Candidate by candidate, vdW-DF-cx calculations in SIESTA test 14 crystals of space group R3m that contain selenium for a minimum direct gap within 0.050 eV of 0.829 eV.

Each candidate's formation energy comes from earlier calculations and appears in the table below.

| candidate | formation energy (eV/atom) |
|---|---|
| MgZn4Se2S3 | -0.8703 |
| InTlSe2 | -0.5643 |
| Mg5Zn3Se7S | -1.0648 |
| MgZnTeSe | -0.7779 |
| Mg2Zn3Te4Se | -0.5431 |
| CaZnTeSe | -1.0163 |
| Zn3Cd5Se7S | -0.5796 |
| LiAlSe2 | -0.9939 |
| Zn5SeS4 | -0.9114 |
| Mg2Cd3Te4Se | -0.5462 |
| ZnPbSeS | -0.6370 |
| GeSb2Te3Se | -0.1515 |
| GePbSeS | -0.5387 |
| AlCdSbSe | -0.3822 |

Among crystals of space group R3m that contain selenium, a higher formation energy mostly goes with a smaller minimum direct gap, according to earlier results. The search uses this to pick its next candidate.

MgZn4Se2S3 goes first, with a minimum direct gap of 1.751 eV.

Since the value lies above the target, we choose Mg2Zn3Te4Se for its higher formation energy, -0.5431 eV/atom. Its result is 0.819 eV.

This is the crystal the search is after, found after two runs.